A search among crystals of four elements for a chosen maximum zone-centre phonon frequency without LO shift

My question here is which of 12 crystals of four elements reaches a maximum zone-centre phonon frequency without LO shift of 769 cm⁻¹, with a tolerance of 20 cm⁻¹. I answered it by calculating candidates one after another with PET-OMat-S in UPET 0.3.1.

The following table summarises the mean nearest-neighbour distance of each candidate, taken from calculations carried out earlier.

| candidate | structure | mean nearest-neighbour distance (Å) |
|---|---|---|
| Sc2SnPbO6 | P4/mmm | 2.201 |
| In2Ag2Au3Bi3 | C2/m | 2.871 |
| LiCdAuSn | F-43m | 2.958 |
| V2Co3PtSi2 | Pm | 2.357 |
| TaNbAl4Co6 | Pmm2 | 2.540 |
| ZrNbW2N4 | Pmm2 | 2.183 |
| Ca2NbFeO6 | Amm2 | 2.043 |
| LaRe2SiC | Cmcm | 2.247 |
| Ga2FePt4Re | R-3m | 2.609 |
| Ti2IrRuSi4 | Pm | 2.424 |
| Fe3CoNi5Pt3 | Pmm2 | 2.588 |
| Hg3Pb2SeS4 | Imm2 | 2.697 |

My choice is guided by earlier results for crystals of four elements, in which those with a larger mean nearest-neighbour distance mostly show a lower maximum zone-centre phonon frequency without LO shift.

The first candidate is ZrNbW2N4, with a maximum zone-centre phonon frequency without LO shift of 629 cm⁻¹. The result is below the target. Moving to a smaller mean nearest-neighbour distance, I took Ca2NbFeO6, at 2.043 Å, which gives 752 cm⁻¹. With this, I have found the crystal sought. The search took two runs.